What strain along [100] under uniaxial stress gives Ga3Sb2As (Imm2) the mean nearest-neighbour distance we are after

You wanted to know what strain along [100] under uniaxial stress brings the mean nearest-neighbour distance of Ga3Sb2As (Imm2) to 2.5173 Å, give or take 0.0005 Å. I ran PET-OMAD-S calculations in UPET to find out. I should mention that I'm limited to -2.4, -1.6, -0.8 and 0 %, and runs at any other setting aren't possible.

Starting at 0 %, I obtained 2.5232 Å.

Because stretching a crystal usually moves its atoms apart, a value that is too high tells you which side of the range to search. I therefore went to -0.8 % and got 2.5202 Å.

Drawing a straight line through the last two results gives about -1.57 % for the target. The closest setting I could use was -1.6 %, and there the result was 2.5171 Å.

That falls within the tolerance, so no further runs were needed.